Task: determine the pressure for which the minimum direct gap of Cs2PbO3 (Cmc2_1) equals 1.654 eV to within 0.010 eV, using PBEsol calculations in Quantum ESPRESSO. Restrict the search to 0, 1, 2 and 4 GPa, since these are the only settings at which runs can be carried out.

At 0 GPa the result is 1.596 eV.

Since the first run was already at an end of the range and came out too low, all remaining settings lie on one side. 1 GPa is next and gives 1.655 eV.

The result agrees with the target of 1.654 eV within the tolerance, so no further runs are needed.